### Finding a crystal among crystals that contain sulfur that has the wanted minimum direct gap

This entry follows a search through 12 crystals that contain sulfur for a minimum direct gap of 1.0 eV, within 0.1 eV. Each candidate is calculated in turn with HSE06, using Quantum ESPRESSO 7.5. Before these calculations, all structures had been relaxed with PBEsol.

The mean atomic mass is already known for every candidate and is listed below.

| candidate | structure | mean atomic mass (u) |
|---|---|---|
| Li2CdSiS4 | I-42m | 35 |
| SrS | rock salt | 60 |
| NaS | P6_3/mmc | 28 |
| CdAu2SiS4 | I-42m | 83 |
| VCu3S4 | P-43m | 46 |
| CdAg2SiS4 | I-42m | 61 |
| LiS | P6_3/mmc | 20 |
| Na2CdSiS4 | I-42m | 39 |
| K2CdSiS4 | I-42m | 43 |
| Li2S | antifluorite | 15 |
| KNaNb2S6 | Pmm2 | 44 |
| LiZnPS4 | I-4 | 33 |

The choice is guided by earlier results for crystals that contain sulfur, where the minimum direct gap is mostly smaller when the mean atomic mass is higher.

A first calculation for Li2CdSiS4 gives a minimum direct gap of 4.0 eV.

Since that is too high, we pick CdAu2SiS4, whose mean atomic mass is higher at 83 u. Its result is 1.0 eV.

That matches the target of 1.0 eV, so the search ends here.